# Finding the biaxial strain in the (010) plane that gives LaYCuO4 (Aem2) a target mean nearest-neighbour distance

For LaYCuO4 (Aem2), I want the biaxial strain in the (010) plane that puts the mean nearest-neighbour distance at 2.097 Å, within 0.002 Å. The runs use PBE in VASP 6.6.1. My calculations cover -2.4, -1.2, 0, +1.2 and +2.4 % and nothing else.

I start at -1.2 %, which gives 2.088 Å. So far the result is too low, and stretching a crystal usually moves its atoms apart. I therefore tried 0 % next and got 2.096 Å. This result is within the tolerance, which ends the search after two runs.